A target ionisation energy among films that contain indium

Which of 12 films that contain indium has an ionisation energy of 6.7 eV, within 0.1 eV? The ionisation energy is calculated with r2SCAN in VASP 6.6.1, one candidate at a time.

For each candidate, the band gap comes from earlier calculations. They are listed below.

| candidate | crystal structure | film | band gap (eV) |
|---|---|---|---|
| GaIn2Sb3(010) | Imm2 | 20.3 Å | 0.455 |
| InHO2(100) | Pmn2_1 | 10.0 Å | 2.168 |
| AlGa2InSb4(11-20) | R3m | 6.6 Å | 0.298 |
| GaInP2(11-20) | R3m | 10.0 Å | 1.327 |
| In3SbAsP(010) | Cm | 6.6 Å | 0.683 |
| In5Sb2As3(100) | I-4m2 | 8.9 Å | 0.884 |
| In2SbAs(11-20) | P3m1 | 8.9 Å | 1.230 |
| In6SbAs2P3(10-10) | P31m | 19.5 Å | 0.844 |
| GaIn2P3(010) | Imm2 | 18.2 Å | 1.414 |
| InAs(001) | Pa-3 | 3.8 Å | 1.972 |
| AlInBiAs(11-20) | R3m | 20.1 Å | 0.413 |
| Sc2InN3(010) | Immm | 6.9 Å | 1.545 |

Past calculations on films that contain indium point to a trend. A larger band gap mostly comes with a higher ionisation energy. This guides the choice of candidates.

1. Starting with InAs(001), we get 5.5 eV.
2. This is below the target. A candidate with a larger band gap should help, and InHO2(100) has one, at 2.168 eV. Its result is 6.7 eV.

That makes this crystal the answer. It took two runs to find it.